### Selecting a crystal by longitudinal speed of sound from crystals of two elements

I searched 12 crystals of two elements for a longitudinal speed of sound of 6.240 km/s within 0.200 km/s. The longitudinal speed of sound of each candidate was computed individually with PBEsol in CP2K. Earlier calculations provide the following values of the volume per atom for the candidates.

```
candidate           volume per atom (Å³)
BAs (zinc blende)                 13.790
SrIn2 (P6/mmm)                    29.471
MgO (rock salt)                    9.608
TaC (NiAs type)                   11.505
GaP (Pa-3)                        18.665
PtW (P4/nmm)                      15.299
TiAl3 (Cu3Au type)                15.586
CuBr (zinc blende)                21.921
CaF2 (fluorite)                   13.384
KN3 (R-3m)                        20.229
Cd3Mo (Cu3Au type)                18.538
TiC (zinc blende)                 12.921
```

For crystals of two elements, earlier results indicate that the longitudinal speed of sound is mostly lower where the volume per atom is larger. I chose the candidates accordingly. A first calculation for PtW gave 4.677 km/s. To bring the value up, I chose TaC, whose volume per atom is smaller at 11.505 Å³. Its result was 6.342 km/s. This crystal is the one that was sought, and the search ended after two runs.